## Setting the density of Na2Te (antifluorite) by variation of pressure

This entry records a search for the pressure at which Na2Te (antifluorite) has a density of 3.0 g/cm³, to within 0.1 g/cm³. All runs use PBEsol in VASP 6.6.1. Only the settings 0, 2, 4 and 6 GPa were available for the calculations.

At 2 GPa, the result was 3.3 g/cm³. Since the value so far is too high and pressure raises the density, the search continued with 0 GPa. This run gave 3.0 g/cm³. The target is thus met within the tolerance, and the search concludes.